### Progress report: pressure and the linear thermal expansion coefficient at 300 K of LaP (rock salt)

My target is a linear thermal expansion coefficient at 300 K of 8.48 ×10⁻⁶/K for LaP (rock salt), with a tolerance of 0.20 ×10⁻⁶/K. I vary the pressure and calculate each setting with PBEsol in Quantum ESPRESSO. I can only run calculations at the following settings: 0, 2, 4, 6 and 8 GPa.

I started at 0 GPa, which gives 8.87 ×10⁻⁶/K. Since the first value, taken at one end of the available settings, was too high, the remaining candidates all lie on a single side. Next comes 4 GPa, and it gives 6.93 ×10⁻⁶/K.

The runs at 0 GPa and 4 GPa lie on either side of the target. At 2 GPa, between the two, I get 7.79 ×10⁻⁶/K. I end this search without a setting that fits. The results for the neighbouring settings 0 GPa and 2 GPa lie on either side of 8.48 ×10⁻⁶/K, yet both fall outside the tolerance. I report 0 GPa as the closest, with 8.87 ×10⁻⁶/K, and note that a straight line between the two results would reach the target at about 0.7 GPa.